## Finding the thickness of a film with (010) faces that gives CdGeN2 (Pna2_1) a chosen electron affinity

The question here is which thickness of a film with (010) faces brings the electron affinity of CdGeN2 (Pna2_1) to 4.13 eV, with a tolerance of 0.02 eV. The runs were done with HSE06 in the unnamed plane-wave code. Only the settings 3.4, 6.9, 10.3 and 13.7 Å are available for runs.

Our first run is at 13.7 Å. It yields 4.21 eV. Starting from an extreme setting gave a value that is too high. That leaves settings on one side only, and the next run, with 6.9 Å, gives 4.13 eV. That is close enough to the target of 4.13 eV, and the search stops.